Search over 10 crystals of 5 elements for an estimated Vickers hardness of 4.83 GPa, within 0.10 GPa. Method: PET-OMat-S. Program: UPET 0.3.1. One candidate per run. The bulk modulus of each candidate is known from earlier calculations. The table lists them.

| candidate | structure | bulk modulus (GPa) |
|---|---|---|
| AlGaIn2As3P | Pmm2 | 57 |
| Al3In3Sb2AsP3 | Pmm2 | 55 |
| Al2InB3SbAs5 | Cm | 75 |
| AlGaIn2Sb3As | Cm | 44 |
| Al4Ga2Sb3AsP2 | Pm | 57 |
| Al2GaInSbAs3 | Pm | 54 |
| Al3GaSbAs2P | Cm | 62 |
| AlGa2InSb3As | Cm | 46 |
| Al2GaInSb2As2 | Pm | 50 |
| Al3GaB2As5P | Cm | 82 |

In earlier data on crystals of 5 elements, candidates whose bulk modulus is higher mostly also have an estimated Vickers hardness that is higher. The next pick relies on this.

The search starts with Al2InB3SbAs5. The result is 7.12 GPa. Too high. Next is a crystal with a lower bulk modulus, Al2GaInSbAs3 at 54 GPa. Result: 4.65 GPa. The result is below the target. Al3In3Sb2AsP3 has a higher bulk modulus (55 GPa) and is tried next. It gives 4.33 GPa. Al3In3Sb2AsP3 goes against the rule of thumb. Its result is further from the target. The bulk modulus alone does not decide. The search continues. Since the result is too low, the next candidate should have a higher bulk modulus. We choose Al3GaSbAs2P, with 62 GPa, and obtain 5.55 GPa. That is too high. So the next candidate has a lower bulk modulus: AlGaIn2As3P, with 57 GPa. It gives 4.84 GPa. This crystal meets the target. Done.